The question: which of 16 crystals that contain oxygen has a density of 6.254 g/cm³, within 0.200 g/cm³? The density is calculated with PBE+U in VASP, for one candidate at a time.

The known values of mean atomic mass for the candidates are as follows.

\begin{tabular}{lr}
\hline
candidate & mean atomic mass (u) \\
\hline
TiSnPb2O6 (P4/mmm) & 67.70 \\
MnGeO3 (R-3) & 35.11 \\
FeSbO3 (R3c) & 45.12 \\
GeSnO4 (F-43m) & 42.56 \\
CaTiO3 (P4mm) & 27.19 \\
BaTiAl2O6 (R32) & 33.52 \\
MgZnCdSnO4 (Pmmm) & 48.10 \\
CoO (rock salt) & 37.47 \\
AlFe2O4 (spinel) & 28.95 \\
HfTiPb2O6 (P4mm) & 73.68 \\
CaTi2PbO6 (Amm2) & 43.90 \\
Ba3Ti2SnO9 (P4/mmm) & 51.36 \\
NaLaO2 (R-3m) & 48.47 \\
NaScO2 (R-3m) & 24.99 \\
HfTiPb2O6 (R3m) & 73.68 \\
ZrTiPb2O6 (P4/mmm) & 64.95 \\
\hline
\end{tabular}

Earlier results for crystals that contain oxygen show a pattern. Those with a higher mean atomic mass mostly have a higher density. This guides our choice.

Start with FeSbO3. The calculated density is 5.608 g/cm³.

Too low. The next candidate should have a higher mean atomic mass. We take Ba3Ti2SnO9 (51.36 u), which gives 6.160 g/cm³.

The search ends here. This crystal is the one.